Which strain along [0001] under uniaxial stress brings the minimum direct gap of ZnCdSeS (P3m1) to 1.59 eV, give or take 0.01 eV? The calculations below, done with HSE06@PBE in GPAW, settle it. Before these runs, all structures were relaxed with PBEsol. The available runs are at -2.4, -1.6, -0.8 and 0 %, and computing at any other setting was not possible.

A first run at 0 % yields 1.55 eV.

With the first run at the end of the range already too low, the search could only move one way. Running -0.8 % gave 1.59 eV. Close enough: the result is within tolerance, and two runs were needed in total.